We search 9 crystals that contain molybdenum for a formation energy of -0.93 eV/atom, within 0.03 eV/atom, and calculate the formation energy for one candidate at a time with PBEsol in VASP. Earlier calculations supply the mean nearest-neighbour distance for all candidates, and I list them here.

```
candidate  structure  mean nearest-neighbour distance (Å)
NbAl6Mo         Cmmm                                 2.68
Hf2WMo2C5       R-3m                                 2.20
TiNbMo2N4       Pmmm                                 2.12
Ti2FeMo         P2/m                                 2.52
W2MoSi6         C222                                 2.56
TaMoN         P4/nmm                                 2.17
MoTe2           Pnnm                                 2.66
WMo             Imma                                 2.72
Mo2AlC      P6_3/mmc                                 2.27
```

To choose the next candidate, I rely on earlier results for crystals that contain molybdenum: those with a larger mean nearest-neighbour distance mostly have a higher formation energy.

For the first candidate, NbAl6Mo, we obtain -0.35 eV/atom. Since the last value is too high, the next candidate is Mo2AlC, with a smaller mean nearest-neighbour distance of 2.27 Å. We obtain -0.22 eV/atom. For Mo2AlC, the result departs from the target, which the rule of thumb does not predict. Other factors besides the mean nearest-neighbour distance play a role, so we continue. Because the result is too high, we move to a smaller mean nearest-neighbour distance and choose TiNbMo2N4 (2.12 Å). Its result is -0.94 eV/atom. This matches -0.93 eV/atom within the tolerance, so the search ends here after three runs.